For NaI (rock salt), we vary the share of I replaced by H until the mean nearest-neighbour distance matches 3.1396 Å within 0.0300 Å. All runs use PBEsol in Quantum ESPRESSO. The available settings are limited to 0, 25, 50, 75 and 100 %.

The first run, at 50 %, gives 2.9858 Å. This is too low, and a single run does not show which way to go, so we add a run at 25 %. It gives 3.1211 Å. The search therefore ends after two runs, since the result falls within the tolerance.